Which of 12 crystals that contain cadmium has a band gap of 2.066 eV, within 0.070 eV? To answer this, we calculated the band gap of the candidates one at a time, with TASK in GPAW 26.7.0. The structures used here were relaxed beforehand with r2SCAN.

The mean atomic mass of every candidate is already known and is listed in the table below.

| candidate | structure | mean atomic mass (u) |
|---|---|---|
| In2CdSnAs2P2 | Fmm2 | 84 |
| ZnCdSnPbAs4 | I-4 | 100 |
| CdCu2SiS4 | I-42m | 49 |
| Cd6Te3Se2S | P3m1 | 104 |
| LiCdSb | P6_3mc | 80 |
| Ga2CdSnAs4 | I-42m | 84 |
| MnCdSe2 | Cm | 81 |
| CdCu2SiTe4 | Ama2 | 97 |
| In2CdSnP4 | I-42m | 73 |
| Ga2CdSiAs4 | I-42m | 72 |
| CdS | zinc blende | 72 |
| Ga2CdGeAs4 | I-42m | 78 |

For crystals that contain cadmium, previous results indicate that the band gap tends to be smaller where the mean atomic mass is higher, and the choice of the next candidate followed this trend. Our starting point was LiCdSb, for which the calculation gave 0.969 eV. This is too low, so we turned next to a crystal with a lower mean atomic mass, namely CdCu2SiS4, whose mean atomic mass is 49 u. It gave 2.050 eV. The search therefore stopped with this crystal as the one being looked for.